**Screening films with (010) faces that contain sulfur for a target electron affinity**

Among 10 films with (010) faces that contain sulfur, one with an electron affinity of 2.570 eV, within 0.070 eV, was sought. Candidates were calculated one after another with PBE, using GPAW 26.7.0. Before these calculations, all structures had been relaxed with PBEsol.

The following table lists the band gap of every candidate, as obtained in earlier calculations.

\begin{tabular}{lrrr}
\hline
candidate & crystal structure & film & band gap (eV) \\
\hline
ZnSiS3(010) & Cc & 16.7 Å & 1.713 \\
Zn5SeS4(010) & Cm & 7.7 Å & 2.451 \\
V2SO4(010) & – & 12 Å, S at the surface & 1.022 \\
Al2GaInS6(010) & Cm & 3.7 Å & 1.522 \\
Bi2Sb2Te3S3(010) & Cm & 4.1 Å & 1.466 \\
GaCuSeS(010) & Cc & 7.7 Å & 1.320 \\
MgCd3Se2S2(010) & Cm & 8.4 Å & 1.921 \\
BiSI(010) & Pnma & 8.3 Å & 1.915 \\
ZrTiS4(010) & P2\_1/m & 3.7 Å & 1.405 \\
Na2Zn2S3(010) & P2\_1/c & 10.6 Å & 2.394 \\
\hline
\end{tabular}

The choice of candidates followed earlier results for films with (010) faces that contain sulfur, in which a larger band gap mostly came with a smaller electron affinity.

First, Al2GaInS6(010) was taken, giving an electron affinity of 3.820 eV. To bring the value down, Na2Zn2S3(010) was calculated next, its band gap being 2.394 eV and thus larger. The result was 2.576 eV. As this crystal met the target of 2.570 eV, it was taken as the result of the search.